**Matching of a target effective electron mass within a set of crystals of space group P-3m1**

Calculations with TPSS in VASP 6.6.1 are used to find, among 11 crystals of space group P-3m1, a crystal whose effective electron mass equals 0.52 mₑ to within 0.02 mₑ. Only one candidate is calculated at a time. The candidates are listed below together with their minimum direct gap, taken from earlier calculations.

```
candidate  minimum direct gap (eV)
AlGaCu2O4                      2.1
Cs2PtC2                        1.3
Na2PtC2                        0.4
BaMg2Bi2                       0.7
K2PtC2                         1.0
Hf2N2O                         2.0
Hf2SN2                         2.0
SrMg2Bi2                       0.6
Rb2PtC2                        1.2
Hf2SeN2                        1.9
CaMg2Bi2                       0.6
```

Among crystals of space group P-3m1, earlier results indicate that the effective electron mass is mostly larger where the minimum direct gap is larger. This trend was used in selecting candidates. The calculation for Hf2SN2, chosen as the first candidate, gives 0.44 mₑ. As the value falls short of the target, a candidate with a larger minimum direct gap is chosen, namely AlGaCu2O4 (2.1 eV), which yields 0.53 mₑ. As this value lies within the tolerance of the target, the search among the crystals was concluded with this candidate.